Calculations with MACE-MPA-0 in MACE were used to find the pressure that brought the lattice parameter b of AlGaIn4As6 (Cm) to 4.2211 Å, within 0.0040 Å. Only the settings 0, 1, 2, 3 and 4 GPa were available for runs.

Run 1 was made at 0 GPa and gave 4.2692 Å. So far the result was too high. It is known that pressure usually shortens the lattice parameters. On that basis 2 GPa was chosen next. It gave 4.2238 Å. Target reached at 2 GPa with 4.2238 Å, after two runs.